Target: lattice parameter c of B3AsP2 (Pmm2) equal to 4.48 Å ± 0.01 Å, varying the pressure. Method: PBEsol, run in VASP. Only the settings 0, 4, 8 and 16 GPa can be computed.

At 0 GPa the calculation yields 4.61 Å. The setting 4 GPa is chosen next, since the value so far is too high and pressure usually shortens the lattice parameters. The calculation at 4 GPa gives 4.57 Å. From the last two runs a linear estimate gives about 13.0 GPa, so the next run is at 16 GPa, the nearest setting to it. It returns 4.48 Å. With this result the target of 4.48 Å is reached within the tolerance, and the search stops.